## Tuning the band gap of Si3Ge (P-4m2) by shear strain between [110] and [001]

For Si3Ge (P-4m2), we search for the shear strain between [110] and [001] that gives a band gap of 0.7 eV within 0.1 eV. The runs use HSE06 in PySCF. The structures come from an earlier relaxation with PBEsol. Calculations are available only at 0, +1.5, +3 and +4.5 %.

The first run, at 0 %, gives 1.1 eV. The search began at an end of the available settings. That result exceeds the target. The next candidate is +1.5 %, on the only side left. It yields 1.0 eV.

Still short of the target. A run further on, at +4.5 %, yields 0.7 eV. This value is close enough to 0.7 eV. The search is complete after three runs.